Finding the share of Ge replaced by Sn that gives SiGe3O8 (P2/m) the effective hole mass we want

We run VASP with PBE on SiGe3O8 (P2/m) and change the share of Ge replaced by Sn until the effective hole mass lands on 1.59 mₑ, within 0.05 mₑ. The runs are limited to 0, 33.3, 66.7 and 100 %, and nothing in between.

The first run, at 0 %, gives 1.34 mₑ.

Starting at an end of the range, we get a value that is too low. That leaves one direction to search in. 33.3 % comes next and gives 1.42 mₑ.

The last step helps but doesn't reach the target, so we continue to 66.7 %. That gives 1.46 mₑ.

We're heading the right way and need to go further, so we run 100 % and get 1.69 mₑ.

Between 66.7 % and 100 % there is no other setting, and the target of 1.59 mₑ lies between their results. Neither is within the tolerance, so we report the closer one, 100 %, with 1.69 mₑ. Linear interpolation puts the target at about 86 %.

The table below lists every run from above, in the order we ran them.

```
share replaced (%)  hole mass (mₑ)
0                             1.34
33.3                          1.42
66.7                          1.46
100                           1.69
```